Controlling the ionisation energy of AlP (wurtzite) by thickness of a film with (11-20) faces

At what thickness of a film with (11-20) faces does the ionisation energy of AlP (wurtzite) reach 6.316 eV within 0.020 eV? Runs with HSE06@PBE in GPAW settle this. The calculations rest on structures relaxed earlier with r2SCAN. Calculations are available only at 3.9, 7.7, 11.6 and 15.4 Å, so the answer must be chosen from these settings.

A first calculation at 11.6 Å yields 6.209 eV. The result lies below the target, but one run cannot tell which way the setting should move. A run at 3.9 Å gives 6.467 eV.

The target lies between the results at 3.9 Å and 11.6 Å, so the next run is at 7.7 Å, between them. It gives 6.311 eV. The target of 6.316 eV is thereby reached within the tolerance, after three runs in total.